Aim: find the strain along [0001] under uniaxial stress at which MgB2 (P6/mmm) has a c-axis Drude plasma energy of 6.631 eV, within 0.030 eV. Calculations with PBEsol in the unnamed plane-wave code. Settings that can be run are limited to -1.6, -0.8, 0, +0.8 and +1.6 %.

Run 1, at 0 %, gives 6.892 eV.
The value is above the target, and the direction is not yet known. Second run at -0.8 % gives 7.058 eV.
From a linear estimate through the last two points, the target lies at about +1.26 %. The nearest setting available is +1.6 %, which gives 6.566 eV.
Target bracketed by 0 % and +1.6 %. Run at +0.8 % gives 6.722 eV.
The target 6.631 eV falls between the results of the neighbouring settings +0.8 % and +1.6 %. Neither is within tolerance. Best available: +1.6 %, 6.566 eV. By linear interpolation the target would be reached near +1.27 %.